Calculations with PBE in the unnamed plane-wave code were made, one candidate at a time, to find which of 14 films with (10-10) faces reached an electron affinity of 1.6 eV, within 0.1 eV.

The table below lists the band gap of the candidates, as obtained in earlier calculations.

```
candidate             crystal structure             film  band gap (eV)
GeC(10-10)                     wurtzite  8.4 Å, H-capped            2.7
SiGe(10-10)                        R-3m  6.9 Å, H-capped            1.4
AlAs(10-10)                    wurtzite           13.9 Å            1.5
Ga5InAs3P3(10-10)                  P31m           18.1 Å            0.9
ZnS(10-10)                       P6_3mc            6.7 Å            2.1
Al5InN6(10-10)                     P31m            4.8 Å            1.7
AlN(10-10)                     wurtzite            5.4 Å            2.5
In6Sb3AsP2(10-10)                  P31m           13.4 Å            0.4
LiMgP(10-10)                      P-62m            5.7 Å            0.4
SiC(10-10)                     wurtzite  5.4 Å, H-capped            3.4
Al3In3Sb2AsP3(10-10)               P31m           12.6 Å            0.7
Mg2Zn3SnSe3S3(10-10)               P31m           18.1 Å            1.3
AlGa2In3As3P3(10-10)               P31m           12.3 Å            1.0
Al6As5P(10-10)                     P31m           12.1 Å            1.6
```

In selecting candidates, I relied on the trend found earlier for films with (10-10) faces: those with a larger band gap mostly showed a smaller electron affinity.

The search began with AlAs(10-10), which gave 3.8 eV. The value exceeded the target, and SiC(10-10), whose band gap of 3.4 eV was larger, was calculated next. It gave 1.6 eV. This was the crystal that had been sought, and the search ended there.